### Finding the biaxial strain in the (0001) plane that gives HfSiC2 (P6_3mc) a target density

At which biaxial strain in the (0001) plane does the density of HfSiC2 (P6_3mc) come to 7.016 g/cm³, within 0.010 g/cm³? To answer this, PBE calculations are run in GPAW at several settings. Only the settings -0.8, 0, +0.8 and +1.6 % can be computed.

The starting point is 0 %, and the result there is 7.181 g/cm³. A result that is too high can be corrected with a known relation, namely that stretching a crystal usually lowers its density. Following it, the search continues at +1.6 %, which gives 7.015 g/cm³.

The search is complete after two runs, because this value is within the tolerance. Interpolating the results gives about +1.590 % as the setting where exactly 7.016 g/cm³ would be reached.